## Target mean nearest-neighbour distance of W2TeS3 (Pmc2_1): determination of the strain along [100] under uniaxial stress

Target: a mean nearest-neighbour distance of 2.4573 Å for W2TeS3 (Pmc2_1), within 0.0004 Å, set by strain along [100] under uniaxial stress. Runs use PBE+D3(BJ) in VASP 6.6.1. The choice of setting is restricted to -3.6, -2.4, -1.2 and 0 %.

The search begins at −2.4 %, giving 2.4535 Å. The current value is too low. It is known that stretching a crystal usually moves its atoms apart, so the search moves to 0 % and obtains 2.4581 Å. The results at −2.4 % and 0 % bracket the target. A run at −1.2 %, between them, gives 2.4571 Å. The target 2.4573 Å is met within the tolerance, which ends the search after three runs. Exactly 2.4573 Å lies at about −0.96 %, by interpolation between runs.